At which biaxial strain in the (0001) plane does the electronic permittivity of AlN (wurtzite) come to 4.502, within 0.005? We run PBE calculations in VASP 6.6.1 to find out. We restrict the search to -2, -1, 0, +1 and +2 %, since the setup allows runs at these settings only.

Our first run uses 0 % and returns 4.542. This is too high, and one run does not show which way to go, so we make a second run at -2 %. It gives 4.501. This falls within the tolerance, which completes the search in two runs.